The question is which of 10 crystals of space group R-3m has a mean nearest-neighbour distance of 2.2047 Å, to within 0.0200 Å. We answer it with LAK calculations in VASP, one candidate at a time.

The following table gives the mean atomic mass of each candidate, available before the search.

```
candidate  mean atomic mass (u)
MgZnO2                       30
TiTaC2                       63
TiTaSi2                      71
NbMo                         94
NaLaO2                       48
NiRu                         80
TiVC2                        31
ZrTi6N7                      34
Zr5Al2C3                     55
TiNbC2                       41
```

For crystals of space group R-3m, earlier results link a higher mean atomic mass to a larger mean nearest-neighbour distance in most cases, which directs the search. We start with NaLaO2, whose mean nearest-neighbour distance comes out at 2.5023 Å. This is too high, so we turn to a crystal with a lower mean atomic mass: MgZnO2, with 30 u, gives 2.1199 Å. The straight line through the last two results meets the target at a mean atomic mass of about 34 u, so ZrTi6N7, with 34 u, comes next. It gives 2.1538 Å. The last two results place the target at a mean atomic mass of about 40 u on a straight line. Nearest among the remaining crystals is TiNbC2 (41 u), which gave 2.2169 Å. With this result, the search finds the crystal that matches the target of 2.2047 Å.